Goal: one of 9 crystals that contain hafnium with a formation energy of −0.806 eV/atom, within 0.100 eV/atom. Candidates are calculated singly with PW91 in VASP 6.6.1.

I list below the known mean nearest-neighbour distance of the candidates, as obtained in earlier calculations.

| candidate | structure | mean nearest-neighbour distance (Å) |
|---|---|---|
| HfTiO4 | P4/nbm | 1.93 |
| HfW2 | cubic Laves | 2.85 |
| HfTiVN3 | P3m1 | 2.14 |
| HfRuSe4 | P4/mmm | 2.70 |
| ZrHfSe4 | P-4m2 | 2.68 |
| HfO2 | Pca2_1 | 2.07 |
| SrHfCu2Sb4 | P4mm | 2.89 |
| Hf2Ti2ZnAu | Cm | 2.83 |
| HfSnSe4 | P-4m2 | 2.67 |

I choose the next candidate using a trend seen earlier for crystals that contain hafnium: where the mean nearest-neighbour distance is larger, the formation energy is mostly higher as well.

First I calculate HfTiO4 and get −3.346 eV/atom. Since this falls short, the next candidate should have a larger mean nearest-neighbour distance. I choose HfSnSe4, at 2.67 Å, and get −0.625 eV/atom. Too high, so I move to a smaller mean nearest-neighbour distance and pick HfTiVN3 (2.14 Å). The result is −1.496 eV/atom. I did not find a suitable crystal. Based on the results and the guiding rule, the target of −0.806 eV/atom calls for a mean nearest-neighbour distance between 2.14 Å and 2.67 Å, and the candidates not yet computed all lie outside that range. Over three runs, the closest result was for HfSnSe4, with −0.625 eV/atom.